Locating a target shear modulus within crystals of space group P3m1

Among 14 crystals of space group P3m1, a crystal with a shear modulus of 69.6 GPa (tolerance 7.0 GPa) is sought. Each candidate is calculated separately with PET-OMat-S in UPET.

Table: mean nearest-neighbour distance of each candidate, taken from earlier calculations.

```
candidate    mean nearest-neighbour distance (Å)
NbMoCN                                    2.2059
In6Sb3As2P                                2.7259
Y4AlGa3N8                                 2.0646
VMoC2                                     2.1433
ZrNb3C2N2                                 2.2391
MgCd3Te2Se2                               2.7379
Ge5Sn2C                                   2.4176
NiRhBiAs                                  2.5686
ZrHfTi2Re8                                2.7207
Cr2Mo2CN3                                 2.0915
B2AsN                                     1.7354
CoNiRu2                                   2.5261
ZrTiAs2                                   2.6222
Al3B3PN5                                  1.7027
```

Among crystals of space group P3m1, a larger mean nearest-neighbour distance has mostly gone with a lower shear modulus in earlier results. The next candidate is chosen on this basis.

For CoNiRu2, the first crystal calculated, the shear modulus comes out as 116.2 GPa.

Since the value exceeds the target, the search moves to a larger mean nearest-neighbour distance. MgCd3Te2Se2, at 2.7379 Å, gives 13.7 GPa.

From a linear estimate, the target corresponds to a mean nearest-neighbour distance near 2.6224 Å. ZrTiAs2, with 2.6222 Å, is the nearest remaining choice and gives 65.5 GPa.

The value lies within the tolerance around the target of 69.6 GPa, so this crystal is the one sought.